Problem: which of 10 crystals of three elements has a band gap of 1.1 eV, within 0.1 eV? I calculate the band gap with mTASK in VASP 6.6.1, one candidate at a time. The geometries come from a prior relaxation with HSE06. The mean atomic mass of each candidate is already known and listed below.

| candidate | structure | mean atomic mass (u) |
|---|---|---|
| Zn2GeO4 | Cmmm | 38.2 |
| MgGeP2 | I-42d | 39.7 |
| NaTaO3 | cubic perovskite | 50.4 |
| CdSiP2 | I-42d | 50.6 |
| W3MoO12 | I4mm | 52.5 |
| Cu2SiS3 | Cmc2_1 | 41.9 |
| LiScO2 | R-3m | 21.0 |
| SrNb6O16 | Amm2 | 39.2 |
| Ca7MgC16 | Fmmm | 20.7 |
| ScAl3N4 | P-43m | 22.7 |

Among crystals of three elements, a higher mean atomic mass has mostly gone with a smaller band gap in earlier results, and this guides my choice.

I begin with Zn2GeO4 and get a band gap of 2.7 eV. Too high. I move to a higher mean atomic mass and choose W3MoO12 (52.5 u), which gives 1.1 eV. That matches the target of 1.1 eV within the tolerance, so I stop here.